Screening of crystals that contain sodium for a given maximum zone-centre phonon frequency without LO shift

This search aims to identify, among 11 crystals that contain sodium, one whose maximum zone-centre phonon frequency without LO shift equals 229.6 cm⁻¹ within 10.0 cm⁻¹. The maximum zone-centre phonon frequency without LO shift of each candidate is computed individually with LDA in VASP. The table below lists the bulk modulus of each candidate, as obtained in earlier calculations.

```
candidate,structure,bulk modulus (GPa)
NaPF4,R-3m,78
NaAgSe,P4/nmm,47
NaBiF4,R-3m,59
Na2S,antifluorite,34
NaInO2,R-3m,110
Na2Cd3Te4,P-43m,33
NaLi2As,Heusler,40
Na2MgZn,P6_3/mmc,23
NaTlF4,R-3m,72
KNaTe,P4/nmm,21
NaTaO2,P6_3/mmc,179
```

The choice of the next candidate is guided by earlier results for crystals that contain sodium, in which a higher bulk modulus is mostly accompanied by a higher maximum zone-centre phonon frequency without LO shift.

1. For NaLi2As, the first candidate, the result is 341.2 cm⁻¹.
2. Since the value exceeds the target, the next candidate should have a lower bulk modulus. The calculation for Na2MgZn, whose bulk modulus is 23 GPa, gives 212.4 cm⁻¹.
3. Because the result lies below the target, the choice falls on a crystal with a higher bulk modulus, namely Na2Cd3Te4 (33 GPa). The calculated value is 235.1 cm⁻¹.

With this result inside the tolerance, the search identifies this crystal as the one sought.